# Selection of a crystal with a prescribed basal-plane Drude plasma energy from crystals of space group R3m that contain nitrogen

This record addresses the following question: which of 14 crystals of space group R3m that contain nitrogen has a basal-plane Drude plasma energy of 4.14 eV, within 0.10 eV? The basal-plane Drude plasma energy is calculated for one candidate at a time with PBE in VASP.

Earlier calculations give the following values of volume per atom for the candidates.

```
candidate  volume per atom (Å³)
WMoN                     12.189
ZrCrCN                   10.803
TiCrCN                    9.336
TaMoN                    12.835
TaNbCN                   11.129
TiMoN                    12.308
HfNbCN                   11.562
NbCrCN                   10.053
In2AsN                   22.244
TiNbCN                   10.492
ZrNbCN                   11.777
In2SbN                   24.843
AlInSbN                  22.271
VWCN                      9.923
```

In earlier results for crystals of space group R3m that contain nitrogen, the basal-plane Drude plasma energy was mostly lower when the volume per atom was larger. This tendency is used to select among the candidates.

The first candidate is NbCrCN, with a basal-plane Drude plasma energy of 4.68 eV.

To bring the result down, a crystal with a larger volume per atom is chosen, namely HfNbCN at 11.562 Å³, and it yields 6.93 eV.

The result for HfNbCN does not follow the rule of thumb and lies further from the target. The volume per atom alone is thus an incomplete guide. To bring the result down, a crystal with a larger volume per atom is chosen, namely In2AsN at 22.244 Å³, and it yields 2.24 eV.

Too low, so the search moves to a smaller volume per atom. TiMoN, with 12.308 Å³, gives 4.23 eV.

After four runs, TiMoN is found to meet the target, with 4.23 eV.